Screening of crystals of three elements for bulk modulus

The search seeks, among 13 crystals of three elements, one with a bulk modulus of 170 GPa to within 7 GPa, calculating each candidate in turn with PET-OMat-S in UPET.

The table lists the mean nearest-neighbour distance of each candidate as obtained in earlier calculations.

| candidate | structure | mean nearest-neighbour distance (Å) |
|---|---|---|
| HfTi2N3 | Immm | 2.142 |
| Al2CoCu | Pmc2_1 | 2.466 |
| Si6GeC7 | R3m | 1.900 |
| Sr3Nb2S7 | C2/m | 2.598 |
| MgCu5S6 | Cm | 2.272 |
| Na3Li2Cl5 | C2/m | 2.680 |
| Ti2CoCu | Pm | 2.549 |
| HfW5N6 | C2/m | 2.092 |
| Co3Ni5B4 | Amm2 | 2.087 |
| Ni3Ru2Si10 | I4/mmm | 2.379 |
| LiIn2Rh | Heusler | 2.826 |
| W3MoO12 | R-3 | 1.919 |
| HfTiN | Cmmm | 2.143 |

Among crystals of three elements, a larger mean nearest-neighbour distance has mostly gone with a lower bulk modulus in earlier results. The choice of candidates follows this rule.

The first candidate, Ti2CoCu, gives a bulk modulus of 141 GPa.

Too low, so the search turns to a smaller mean nearest-neighbour distance, choosing Al2CoCu (2.466 Å), which gives 131 GPa.

Al2CoCu moves the result away from the target, so more than mean nearest-neighbour distance matters. To raise the result, MgCu5S6, with a smaller mean nearest-neighbour distance of 2.272 Å, is calculated next: 75 GPa.

Contrary to the rule of thumb, MgCu5S6 departs further from the target, showing that mean nearest-neighbour distance does not decide alone. Since the value is too low, Si6GeC7 follows, with its smaller mean nearest-neighbour distance of 1.900 Å. The result is 202 GPa.

The last two results, joined by a straight line, point to a mean nearest-neighbour distance near 1.994 Å. Among those left, W3MoO12 at 1.919 Å is closest, and it gives 169 GPa.

This meets the target of 170 GPa within the tolerance, so the crystal is the one looked for.